### Solution sheet: biaxial strain in the (0001) plane and the volume per atom of Sn2SeS3 (P3m1)

At which biaxial strain in the (0001) plane does the volume per atom of Sn2SeS3 (P3m1) reach 23.52 Å³, within 0.04 Å³? Calculations with PBE+D3(BJ) in GPAW answer this. The available settings are -0.75, 0, +0.75 and +1.5 %, and no others.

Start at 0 %. The result is 23.23 Å³.

The result is too low. Recall that stretching a crystal usually gives it more volume. We therefore try +0.75 % and get 23.44 Å³.

The last step went the right way, but not far enough. The next run is at +1.5 %, further on. It gives 23.63 Å³.

The target 23.52 Å³ lies between the results for +0.75 % and +1.5 %. Neither result is within the tolerance. The closest is +0.75 %, with 23.44 Å³. A straight line between the two results reaches the target at about +1.07 %.

For reference, the table below shows each run in turn.

```
strain (%),volume per atom (Å³)
0,23.23
0.75,23.44
1.5,23.63
```